# A search among single layers for a chosen in-plane Young's modulus

I searched 11 single layers for an in-plane Young's modulus of 47.55 N/m, allowing 2.00 N/m. The calculations were made with SevenNet-0 in SevenNet, one candidate after another. Earlier calculations provide the mean nearest-neighbour distance for all of the candidates, which I list here.

| candidate | mean nearest-neighbour distance (Å) |
|---|---|
| GaTe | 2.5816 |
| SnSeS | 2.6428 |
| ZnSe | 2.5538 |
| InBiSe3 | 2.7901 |
| Hf2BrN2F | 2.2903 |
| Bi2S3 | 2.7997 |
| NbO2 | 2.1035 |
| Sc2SnTe4 | 2.9755 |
| VClO | 2.1716 |
| NbSeS | 2.5428 |
| SnSb2Te4 | 3.0849 |

Earlier results for single layers show that those with a larger mean nearest-neighbour distance mostly have a lower in-plane Young's modulus. I used this to guide the choice of candidates. I began with InBiSe3, whose in-plane Young's modulus came out as 40.48 N/m. To bring the value up, the next crystal needed a smaller mean nearest-neighbour distance. I took GaTe, with 2.5816 Å, and the result was 47.82 N/m. That result identifies the crystal I was looking for, and no further candidates were examined.